For KCu4S3 (P4/mmm), the biaxial strain in the (001) plane is varied until the in-plane stress reaches 0.7 GPa within 0.1 GPa. All runs use MACE-MPA-0 in MACE 0.3.16. The set of permitted settings is limited to -2, -1, +1 and +2 %.

At −1 %, the first run yields −0.7 GPa.

+2 % is chosen next because the value is too low and more stretching needs more tensile stress. The calculation returns 1.3 GPa.

From the last two runs, a linear estimate places the target at about +1.1 %. At +1 %, the nearest setting available, the result is 0.7 GPa.

With this result inside the tolerance, the workflow finishes after three runs.